The question is which of 12 crystals that contain oxygen reaches a transverse speed of sound of 4.031 km/s, within 0.060 km/s. I compute the candidates one by one with SevenNet-l3i5 in SevenNet 0.13.0. For each candidate, the volume per atom is available from earlier calculations:

| candidate | structure | volume per atom (Å³) |
|---|---|---|
| LaSbO4 | Cmc2_1 | 14.045 |
| MgCd2Hg3O6 | Cm | 16.900 |
| Ga3WMo2O12 | C2/m | 11.124 |
| Ca2HfTeO6 | C2/m | 13.661 |
| Nb3SnPb2O9 | P4/mmm | 13.887 |
| Ba3SrMn4O12 | P-3m1 | 13.211 |
| Ba2SrTi3O9 | P-3m1 | 12.850 |
| MgSc2O4 | R3m | 12.497 |
| La3AlO6 | R32 | 15.645 |
| LaLuAl2O6 | Fm-3m | 10.531 |
| Ba2ScSbO6 | P4/mmm | 14.491 |
| Ca5Se4O | I4/mmm | 24.426 |

Among crystals that contain oxygen, those with a larger volume per atom have mostly shown a lower transverse speed of sound in earlier results. I relied on this when selecting candidates.

1. For MgCd2Hg3O6, the first candidate, I get 1.360 km/s.
2. To bring the value up, I pick Ga3WMo2O12, with a smaller volume per atom (11.124 Å³), and get 3.432 km/s.
3. The result is too low. I move to a smaller volume per atom and try LaLuAl2O6 (10.531 Å³), which gives 4.028 km/s.

This is the crystal I was looking for.